### Searching crystals of two elements for a target density

The question is which of 12 crystals of two elements has a density of 4.62 g/cm³, within 0.40 g/cm³. The density is calculated with PBE in VASP, one candidate at a time.

The mean atomic masses of all candidates are known in advance. They are shown below.

```
candidate,structure,mean atomic mass (u)
B3C2,Pm-3m,11.29
VCd,WC type,81.68
Be3S5,R-3m,23.42
NiO,Fmm2,37.35
Sm3Ta,Cu3Au type,158.01
Ti3Ta5,P4/mmm,131.04
NbTe,wurtzite,110.25
Si3S2,Pm-3m,29.68
Be2S5,P3m1,25.47
Cd4Te,Im-3m,115.45
Mg2C3,P4/mmm,16.93
TaAs,I4_1md,127.94
```

Among crystals of two elements, a higher mean atomic mass usually goes with a higher density. The search uses this to pick the next candidate.

First, Cd4Te is calculated. It gives 5.62 g/cm³.

This is too high. So a crystal with a lower mean atomic mass is next: NbTe, with 110.25 u. It gives 5.89 g/cm³.

The result for NbTe moved away from the target, against the rule of thumb. So the mean atomic mass is not all that counts. The search goes on. Since the result is too high, VCd is chosen for its lower mean atomic mass (81.68 u). It gives 7.89 g/cm³.

This goes against the rule of thumb. VCd moved the result away from the target. Factors other than the mean atomic mass play a part. Since the value is too high, the next candidate is Si3S2, whose mean atomic mass is lower (29.68 u). Result: 2.32 g/cm³.

The last two results, joined by a straight line, suggest a mean atomic mass of about 51.15 u. NiO is nearest among those left, at 37.35 u. It gives 4.71 g/cm³.

This crystal meets the target. No further candidates were checked.